Using SIESTA with LDA, runs at several settings were made to find the thickness of a film with (10-10) faces at which the surface energy of InP (wurtzite) is 0.596 J/m², within 0.005 J/m². Only the settings 3.6, 7.3, 10.9 and 14.6 Å were available for the runs.

I started with a run at 10.9 Å, which gives 0.703 J/m². This is too high, and one run alone does not show which way to go, so a second run was made at 7.3 Å, which gives 0.687 J/m². Because the last step was in the right direction but too small, 3.6 Å was tried next, further along, and it gives 0.598 J/m². This is close enough to the target of 0.596 J/m², so the search ended after three runs.